Worked example: finding the biaxial strain in the (001) plane at which TiCo3Ir3Mo (P-4m2) reaches a chosen volume per atom

Let us find the biaxial strain in the (001) plane at which TiCo3Ir3Mo (P-4m2) reaches a volume per atom of 12.881 Å³, to within 0.030 Å³. We try settings one at a time, calculating each with UPET at the PET-MAD-S 1.6 level. Only the settings -1, 0, +1 and +2 % are open to us, so we work with these.

At 0 %, the first calculation gives 12.941 Å³. The current value is too high, and stretching a crystal usually gives it more volume. Both together point to −1 % as the next setting. Running it gives 12.794 Å³. Settings −1 % and 0 % sit next to each other and bracket the target of 12.881 Å³, but both results fall outside the tolerance. So there is no setting to report, only the closest one, 0 %, which gives 12.941 Å³. Interpolating linearly between the two gives an estimate of about −0.4 %.